Sought: the shear strain between [010] and [100] at which the minimum direct gap of BaTiO3 (Amm2) reaches 5.399 eV, within 0.007 eV. This is answered by calculations with DD-RSH-CAM in VASP. The geometries used here come from an earlier relaxation with HSE06. Runs can be performed at the following settings only: 0, +1.5, +3 and +4.5 %.

The first run is made at 0 %. Result: 5.551 eV. The result from the first run, made at one end of the settings, is too high. The search is thus confined to one side, and +1.5 % follows. The value obtained is 5.527 eV. Not far enough yet. Continuing in the same direction, the run at +3 % gives 5.471 eV. A linear estimate from the last two runs puts the target near +4.9 %. The closest setting available is +4.5 %, which gives 5.403 eV. The target of 5.399 eV is met within the tolerance. The search is complete after four runs.